**The band gap of films that contain mercury: a targeted search**

The question addressed here is which of 15 films that contain mercury has a band gap of 0.97 eV, within 0.06 eV. The band gap is calculated with PBE in the unnamed plane-wave code, one candidate at a time.

The table below gives, for each candidate, the mean nearest-neighbour distance from earlier calculations.

```
candidate	crystal structure	film	mean nearest-neighbour distance (Å)
CdHgTeSe(11-20)	P3m1	11.4 Å	2.706
Cd3Hg2Se2S3(11-20)	R3m	4.3 Å	2.513
ZnHgPd2(101)	–	9 Å, Hg at the surface	2.642
Cd2Hg3Te3Se2(010)	Cm	4.6 Å	2.678
Ti2AlHg(110)	–	8 Å, Hg at the surface	2.825
Zn2Hg2TeSe2S(11-20)	R3m	8.6 Å	2.480
CdHgTeS(11-20)	R3m	6.7 Å	2.601
Sr3Hg2(100)	P4/mbm	13.7 Å	3.378
Sr3Hg2PbCl12(11-20)	–	8 Å, Hg at the surface	2.690
Hg5Te2S3(11-20)	R3m	6.6 Å	2.590
ZnHg2SeS2(11-20)	P3m1	6.2 Å	2.448
Au9HgSn2(100)	C2	8.8 Å	2.803
HgTe(10-10)	P3_221	13.7 Å	2.748
GaHg2PtPb2(11-20)	R-3m	4.7 Å	2.757
Mg2Hg2SeS3(11-20)	R3m	8.4 Å	2.462
```

Among films that contain mercury, a larger mean nearest-neighbour distance has mostly gone with a smaller band gap in earlier results, and the search makes use of this.

The first crystal calculated is Ti2AlHg(110), with the result 0.00 eV. This is too low, so a crystal with a smaller mean nearest-neighbour distance is taken next: Cd3Hg2Se2S3(11-20), whose mean nearest-neighbour distance is 2.513 Å. It gives 1.60 eV. A straight line through the last two results puts the target at a mean nearest-neighbour distance of about 2.636 Å. ZnHgPd2(101) comes nearest among those left, at 2.642 Å. It gives 0.00 eV. A straight line through the last two results puts the target at a mean nearest-neighbour distance of about 2.564 Å. Of the remaining candidates, Hg5Te2S3(11-20) comes nearest (2.590 Å), and it gives 1.01 eV. This crystal is therefore the one sought, and the search ends.